Which of the crystals of three elements meets a target maximum zone-centre phonon frequency without LO shift

Which of 11 crystals of three elements has a maximum zone-centre phonon frequency without LO shift of 395.17 cm⁻¹, within 9.00 cm⁻¹? The maximum zone-centre phonon frequency without LO shift is calculated with optB88-vdW in CP2K 2026.2, one candidate at a time. Here is the volume per atom for each candidate, taken from earlier calculations.

| candidate | structure | volume per atom (Å³) |
|---|---|---|
| HfTiS4 | P-3m1 | 20.8 |
| LiAgCl2 | R3m | 23.8 |
| Al2NiPt | P4/mmm | 13.4 |
| SnSeS | P-3m1 | 25.4 |
| Ge2Bi2Te5 | Cm | 34.8 |
| LiGaS2 | I-42d | 20.3 |
| LaTlTe2 | R-3m | 38.7 |
| Ga2PN | P3m1 | 16.3 |
| KInSe2 | P-4m2 | 35.6 |
| Al3Ga2As5 | R3m | 23.8 |
| Hf3Te5Se | R3 | 30.9 |

The choice is guided by a trend seen earlier for crystals of three elements: those with a larger volume per atom tend to have a lower maximum zone-centre phonon frequency without LO shift.

We start with Ga2PN. Its maximum zone-centre phonon frequency without LO shift comes out at 529.73 cm⁻¹. Above target. Next is SnSeS, chosen for its larger volume per atom (25.4 Å³), and it gives 304.41 cm⁻¹. The last two results, taken on a straight line, suggest a volume per atom of roughly 21.7 Å³. Nearest to that among the rest is HfTiS4 (20.8 Å³), giving 350.81 cm⁻¹. Since the value falls short, we turn to LiGaS2, with a smaller volume per atom of 20.3 Å³. The result is 393.76 cm⁻¹. This is the crystal we were looking for, found after four runs.